We seek the pressure at which Ni2SiGe (Heusler) has a lattice parameter a of 5.6953 Å, to within 0.0060 Å, and determine it with PBEsol calculations in VASP. Calculations are available only at the following settings: 0, 4, 8 and 12 GPa.

Starting at 0 GPa, we find 5.7392 Å. The value so far is too high. Since pressure usually shortens the lattice parameters, the next setting lies on the side that corrects this, and it is 4 GPa. It gives 5.6964 Å. With this result inside the tolerance, the search is complete. It took two runs.